Target: a mean nearest-neighbour distance of 1.918 Å for MoSiC2 (P-4m2), within 0.001 Å, set by pressure. Runs use SevenNet-0 in SevenNet 0.13.0. The choice of setting is restricted to 0, 2.5, 5 and 7.5 GPa.

A first run at 0 GPa yields 1.927 Å. So far the value is too high, and pressure usually brings the atoms closer together. This points to 2.5 GPa, which gives 1.918 Å. The target 1.918 Å is met within the tolerance, which ends the search after two runs.